The aim is to find, among 11 crystals that contain phosphorus, one with a maximum zone-centre phonon frequency without LO shift of 308.7 cm⁻¹, to within 4.0 cm⁻¹. Candidates are calculated one after another with PET-OMAD-S, using UPET. Earlier calculations give the following values of mean nearest-neighbour distance for the candidates.

| candidate | structure | mean nearest-neighbour distance (Å) |
|---|---|---|
| In6Sb2AsP3 | P3m1 | 2.61 |
| TaNbMoP3 | P-6 | 2.48 |
| Zr4AuP | P4/mcc | 2.73 |
| Ga2In2SbP3 | Cmm2 | 2.46 |
| Ga4SbAs2P | I-42m | 2.42 |
| Al6SbAs3P2 | Cm | 2.42 |
| AlGa2In3P6 | P31m | 2.41 |
| Al6SbAsP4 | C222 | 2.41 |
| Al5GaPN5 | P3m1 | 1.94 |
| Ta2SbPS2 | Cm | 2.48 |
| InPt5P | P4/mmm | 2.53 |

Among crystals that contain phosphorus, a larger mean nearest-neighbour distance has mostly gone with a lower maximum zone-centre phonon frequency without LO shift in earlier results. The search uses this to pick candidates.

1. First calculated: Ga2In2SbP3, giving 317.2 cm⁻¹.
2. Too high, so a larger mean nearest-neighbour distance is wanted next. Ta2SbPS2, with 2.48 Å, gives 404.3 cm⁻¹.
3. Ta2SbPS2 does not follow the rule of thumb: its result is further from the target. Other factors besides mean nearest-neighbour distance play a part, so we go on. Since the value lies above the target, we take In6Sb2AsP3, whose mean nearest-neighbour distance is larger at 2.61 Å. Its result is 311.3 cm⁻¹.

That matches the target 308.7 cm⁻¹ within the tolerance, and the search ends after three runs.